The task is to find, among 10 crystals that contain silicon, one with a longitudinal speed of sound of 11.47 km/s to within 0.30 km/s. Candidates are calculated one by one with PBE in Quantum ESPRESSO 7.5.

For each candidate, the volume per atom has already been calculated. The values are as follows.

```
candidate	structure	volume per atom (Å³)
Cs2SiF6	Fm-3m	20.8
SiGeO4	I-4	15.8
Rb2SiF6	Fm-3m	17.9
BaSi2	P4_332	25.7
Hf2TiSi3C6	P31m	12.8
SiGeN2O	P2_1	13.2
SiGeO4	F-43m	19.2
V4Co4Si3Sn	P-43m	14.0
SiCO4	F-43m	13.6
Si3N4	I-43d	9.8
```

Among crystals that contain silicon, a larger volume per atom has mostly gone with a lower longitudinal speed of sound in earlier results, and the choice is guided by this.

Starting with Hf2TiSi3C6, one obtains 6.53 km/s. The value lies below the target, so Si3N4, whose volume per atom of 9.8 Å³ is smaller, is calculated next, giving 11.48 km/s. That result is within the tolerance, and this crystal is therefore the one sought.